For TaCo3Ru3W (P4mm), the question is at which biaxial strain in the (001) plane the volume per atom reaches 12.63 Å³, within 0.02 Å³. Calculations with PBEsol in VASP 6.6.1 answer it one run at a time. The calculations can only be carried out at a fixed set of settings, namely -1.5, -0.75, 0, +0.75 and +1.5 %.

At 0 %, the starting point, the result is 12.81 Å³. With the current result too high, physics offers a clear hint: stretching a crystal usually gives it more volume. Following that hint, the search moves to −0.75 %, which gives 12.72 Å³. The last two points, joined by a straight line, suggest about −1.50 %. So the next run is at −1.5 %, the nearest setting, with a result of 12.63 Å³. The target of 12.63 Å³ has now been reached closely enough, and the search finishes after three runs.